Which of 8 crystals that contain aluminium reaches a Grüneisen parameter of 1.824? A deviation of up to 0.050 is accepted. The candidates are calculated one after the other, using PBE in Quantum ESPRESSO 7.5. Earlier calculations give the formation energy for every candidate. The table lists them.

```
candidate           formation energy (eV/atom)
AlRh (CsCl type)                         -1.08
Al2SbP (P-4m2)                           -0.33
Al2NiRu (Heusler)                        -0.66
Al2SbAs (P-4m2)                          -0.30
AlP (zinc blende)                        -0.64
AlSb (zinc blende)                       -0.18
AlAs (zinc blende)                       -0.49
AlRu (CsCl type)                         -0.64
```

Earlier results for crystals that contain aluminium show a trend. Those with a higher formation energy mostly have a smaller Grüneisen parameter. This guides the choice of candidates.

AlAs is calculated first. It gives 0.618. The value lies below the target. So the next candidate should have a lower formation energy. Al2NiRu is chosen, at -0.66 eV/atom. Its result is 1.844. The condition is fulfilled by this crystal. No further candidates are examined.